Using PBE in Quantum ESPRESSO 7.5, we look for the biaxial strain in the (0001) plane at which YAlIn2N4 (P3m1) reaches a volume per atom of 15.589 Å³, allowing a deviation of 0.020 Å³. Runs exist for 0, +0.75, +1.5 and +2.25 % and for no other settings, so the question has to be answered on this grid.

A first calculation at 0 % yields 15.222 Å³.

As stretching a crystal usually gives it more volume, and the present value is too low, the search moves towards +1.5 %. With this setting we obtain 15.480 Å³.

A linear estimate based on the last two runs places the target at roughly +2.13 %. At +2.25 %, the closest setting we can use, the result is 15.600 Å³.

With this value inside the tolerance, the search is complete after three runs.